The task was to determine at which pressure CuI (zinc blende) has an elastic constant C11 of 62.9 GPa to within 0.4 GPa. I answered it with PBEsol runs in VASP 6.6.1. In this setup, runs are possible only at 0, 0.5, 1 and 2 GPa.

Starting point: 1 GPa, result 67.1 GPa. The value is above the target. To find the direction, I tried 2 GPa, which gave 71.4 GPa. From a straight line through the last two runs I expected the target near 0.02 GPa. The run at 0 GPa, the nearest setting, gave 62.9 GPa. The result lies within the tolerance of the target, so no further runs are needed.

Below I list the complete set of runs described so far, ordered as they were made.

| pressure (GPa) | C11 (GPa) |
|---|---|
| 1 | 67.1 |
| 2 | 71.4 |
| 0 | 62.9 |